Suppose we need a crystal with a longitudinal speed of sound of 4.663 km/s, within 0.060 km/s, and we have 8 crystals that contain palladium to choose from. The longitudinal speed of sound is calculated with PET-OMat-S in UPET, one candidate at a time.

We can draw on earlier calculations here, since they give the volume per atom of every candidate. The table that follows summarizes them.

| candidate | structure | volume per atom (Å³) |
|---|---|---|
| MnFeNi5Pd | Pmm2 | 11.81 |
| PdReS4 | Imma | 19.94 |
| MnFe2Ni5Pd4 | P4mm | 12.79 |
| Co2Ni3PdRu2 | Pmm2 | 12.28 |
| Pd4Pt2Ge3 | Amm2 | 15.67 |
| Fe2PdRu | Pmmm | 13.13 |
| PdRuSi4 | R-3m | 15.66 |
| Zr2Ni4PdIrSi8 | Pm | 14.34 |

Earlier results for crystals that contain palladium show that those with a larger volume per atom mostly have a lower longitudinal speed of sound, and we can use this to guide our choice.

To get started, we calculate PdRuSi4 and obtain 5.478 km/s.

This is too high, so we next try a crystal with a larger volume per atom: PdReS4, whose volume per atom is 19.94 Å³. It gives 3.384 km/s.

The result is too low. Following our rule, we turn to Pd4Pt2Ge3, which has a smaller volume per atom of 15.67 Å³, and obtain 4.125 km/s.

At this point the search has come to an end without a match. Judging from the results so far and the rule that guided the search, the crystal we are looking for should have a volume per atom between 15.66 Å³ and 15.67 Å³. However, none of the candidates we have not yet tried falls in that range, so there is nothing left to test. The closest result we obtained was that of Pd4Pt2Ge3, at 4.125 km/s, after three runs in total.